Here I looked for the biaxial strain in the (001) plane that gives MgInNi2 (Heusler) a volume per atom of 14.832 Å³, allowing a deviation of 0.008 Å³. All runs used PBE in Quantum ESPRESSO. One thing to be aware of is that the setting cannot be varied freely. Runs are possible at -1.5, -0.75, 0, +0.75 and +1.5 % and at no other values.

Starting at 0 %, the value is 14.810 Å³. The current result is too low, and stretching a crystal usually gives it more volume. Putting those two together, the next setting to try was +1.5 %. It gave 14.906 Å³. The results at 0 % and +1.5 % bracket the target. A run at +0.75 %, between them, gives 14.850 Å³. No setting hits the target. The results for 0 % and +0.75 %, which are neighbours in the range, bracket 14.832 Å³, but neither is within the tolerance. The closer of the two is +0.75 %, at 14.850 Å³. A straight line between them reaches 14.832 Å³ at about +0.41 %.

The table below collects all of these runs, in the sequence in which they were carried out.

| strain (%) | volume per atom (Å³) |
|---|---|
| 0 | 14.810 |
| 1.5 | 14.906 |
| 0.75 | 14.850 |